So for SrSiO3 (cubic perovskite), we're looking for the pressure where the volume per atom comes out at 9.74 Å³, within 0.03 Å³. The runs are PBEsol, done in Quantum ESPRESSO. We can't pick any setting we like. We can run at 0, 5, 10 and 15 GPa, and only there.

We start at 5 GPa. That gives 9.54 Å³. Our value is too low. Because pressure lowers the volume per atom, the next step is 0 GPa. It gives 9.75 Å³. That is inside the tolerance. We end the search after two runs.